For SrHfO3 (cubic perovskite), the pressure is sought that gives a lattice parameter a of 4.0859 Å to within 0.0030 Å. Each setting is evaluated with PBE in GPAW. Calculations are available only at 0, 3, 6 and 9 GPa, so the question can be answered only for these settings.

The first run, at 6 GPa, gives 4.1089 Å. As the result is too high and pressure usually shortens the lattice parameters, the search moves to 9 GPa. That run gives 4.0879 Å. With this value inside the tolerance, no further runs are needed.